Biaxial strain in the (001) plane required for a specified minimum direct gap in GaIn2As2P (P-4m2)

At which biaxial strain in the (001) plane does the minimum direct gap of GaIn2As2P (P-4m2) come to 0.584 eV, within 0.005 eV? Calculations with r2SCAN in GPAW 26.7.0 answer this. Structural relaxation was done separately, with PBEsol, prior to these calculations. Only the settings -1, 0, +1 and +2 % can be run.

A first calculation at +2 % returns 0.487 eV. Result of the first run, made at an extreme setting: too low. This leaves settings on one side only. +1 % is run next and gives 0.528 eV.

The last two runs, joined by a straight line, give an estimate of about -0.4 %. The next run is at 0 %, the nearest setting available, and gives 0.557 eV. Drawing a straight line through the last two points puts the target near -0.9 %. The run at -1 %, the closest available setting, gives 0.581 eV. This satisfies the tolerance, so no further runs are needed. Total: four runs.